# Density among crystals that contain niobium

We search 11 crystals that contain niobium for a density of 7.338 g/cm³, within 0.200 g/cm³. The calculations use PET-OMat-S in UPET. One candidate is done at a time. The mean atomic mass of each candidate is already known:

| candidate | structure | mean atomic mass (u) |
|---|---|---|
| TaNbMo | P3m1 | 123.27 |
| LiNb2AgO6 | R32 | 39.66 |
| Zr3NbN4 | Cmmm | 52.83 |
| Zr2Hf2NbVN6 | P3m1 | 63.94 |
| ZrTaNbN3 | Amm2 | 67.85 |
| TiNbSi2Ge2 | C2 | 57.03 |
| Nb3V2N5 | C2/m | 45.06 |
| NbV2In | Ama2 | 77.40 |
| TiNbAl2Ru4 | R-3m | 74.88 |
| Ti3NbCu2 | P4/mmm | 60.60 |
| NbGe | P2_13 | 82.77 |

In crystals that contain niobium, the density is mostly higher where the mean atomic mass is higher. Earlier results show this, and we use it to choose.

The first candidate is Zr2Hf2NbVN6. Its density comes out at 9.402 g/cm³. Too high. Next comes a crystal with a lower mean atomic mass, LiNb2AgO6 (39.66 u). Result: 5.527 g/cm³. Draw a straight line through the last two results. The target falls at a mean atomic mass of roughly 51.01 u. Next: Zr3NbN4, with 52.83 u. It gives 7.412 g/cm³. The result is within the tolerance. The search ends with this crystal.